This brief searches 12 crystals of space group Pmm2 for a Young's modulus of 271.8 GPa within 20.0 GPa. Candidates are calculated one by one with PET-MAD-S 1.6 in UPET 0.3.1.

Earlier calculations supply the volume per atom for the candidates, tabulated here.

```
candidate   volume per atom (Å³)
HfTi2MoN4                  10.05
AlCuSeS                    19.86
TiIr4RuW2                  14.70
TaWMo2As4                  16.48
Nb4CN3                     10.86
Ga4BiSb3                   29.70
AlInSbAs                   28.69
Zr3Nb3Ga2                  19.01
VWC2                        9.86
Zn2Cd4PdPt                 17.30
Y2ScZn8In                  18.53
ZrTiMo2N4                  10.27
```

The choice is guided by earlier results for crystals of space group Pmm2: where the volume per atom is larger, the Young's modulus is mostly lower. Candidate one is Nb4CN3: 452.1 GPa. Too high, so the search moves to a larger volume per atom and takes Zn2Cd4PdPt, with 17.30 Å³. The result is 61.2 GPa. By a linear estimate, the target corresponds to a volume per atom of about 13.83 Å³. Of the remaining candidates, TiIr4RuW2 is closest at 14.70 Å³. Its result is 313.0 GPa. A linear estimate from the last two results places the target near a volume per atom of 15.13 Å³. The closest remaining candidate is TaWMo2As4, at 16.48 Å³, which gives 282.5 GPa. Close enough to 271.8 GPa, so this crystal is the one looked for.